### Which biaxial strain in the (001) plane gives Si4SnC5 (I-4m2) the in-plane stress we want

For Si4SnC5 (I-4m2), I look for the biaxial strain in the (001) plane at which the in-plane stress comes to −2.56 GPa, within 0.60 GPa, using PBE in VASP 6.6.1. I can run the calculations at -1.5, -0.75, +0.75 and +1.5 % and at no other settings.

Starting at −1.5 %, I get a value of −5.90 GPa. At this point the result is too low, and more stretching needs more tensile stress. That points to +0.75 %, and the run there gives 2.72 GPa.

Drawing a straight line through the last two results, I expect the target near −0.63 %. I run the nearest available setting, −0.75 %, and get −2.87 GPa. It falls within the tolerance, which ends the search after three runs.